At which biaxial strain in the (111) plane does the mean nearest-neighbour distance of CuPd (CsCl type) reach 2.5447 Å, within 0.0020 Å? Calculations with PET-OMAD-S in UPET answer this. Runs are possible only at -1.5, -1, -0.5 and 0 %.

A run at 0 % comes first. It gives 2.5646 Å.

So far the result is too high. Since stretching a crystal usually moves its atoms apart, the next run uses -0.5 %. The result is 2.5542 Å.

By a linear estimate, the target lies at about -0.96 %. The next run is at -1 %, the nearest available setting. It yields 2.5438 Å.

This falls within the tolerance of the target value, 2.5447 Å. The search ends after three runs.